## Search over biaxial strain in the (0001) plane for a wanted band gap of Ga4CdSb4Se (R3m)

It was to be found at which biaxial strain in the (0001) plane the band gap of Ga4CdSb4Se (R3m) comes to 0.695 eV, within 0.010 eV. For this, calculations were run with HSE06 in VASP. The answer has to be looked for among -1.6, -0.8, 0, +0.8 and +1.6 %, since runs are possible at these settings only.

A value of 0.774 eV was obtained from the first run, at 0 %.

Too high a value was obtained, and one run does not show which way to go. A second run at +1.6 % gave 0.659 eV.

By a linear estimate through the last two runs, about +1.10 % would be needed. At +0.8 %, the nearest setting available, 0.724 eV was obtained.

The target of 0.695 eV could not be met within the tolerance. It falls between the results for +0.8 % and +1.6 %, two neighbouring settings, and of these +0.8 % is closer, with 0.724 eV. Interpolating linearly between the two results places the target at about +1.16 %.